## Selecting one of the crystals of space group Pm-3n that contain tungsten by formation energy

Among 8 crystals of space group Pm-3n that contain tungsten, I searched for one with a formation energy within 0.0040 eV/atom of 0.0607 eV/atom, calculating the candidates one at a time with PBEsol in VASP 6.6.1. Values of the volume per atom from earlier calculations are available for all candidates. They are listed here.

| candidate | volume per atom (Å³) |
|---|---|
| ReW3 | 15.60 |
| RuW3 | 15.28 |
| TcW3 | 15.47 |
| AlW3 | 15.23 |
| GaW3 | 15.18 |
| W3Mo | 15.88 |
| PtW3 | 15.53 |
| TaW3 | 16.46 |

I relied on a trend seen in earlier results for crystals of space group Pm-3n that contain tungsten: where the volume per atom is larger, the formation energy is mostly higher as well.

A first run for GaW3 gives 0.0280 eV/atom. Too low, so I looked for a larger volume per atom and took TcW3 (15.47 Å³). The result is 0.0579 eV/atom. This crystal is the one I was looking for.